The question addressed is at which strain along [111] under uniaxial stress the minimum direct gap of GeC (zinc blende) comes to 3.03 eV, within 0.03 eV. It is answered with PBE calculations in Quantum ESPRESSO 7.5. Calculations can be carried out at 0, +1.2, +2.4 and +3.6 % and at no other settings.

A value of 2.67 eV results from the initial run at +3.6 %. The first run was made at one end of the available settings, and its value was too low. Only settings on one side remain, so +1.2 % was run next. It gave 3.03 eV. This lies within the tolerance of the target, and the search is stopped here.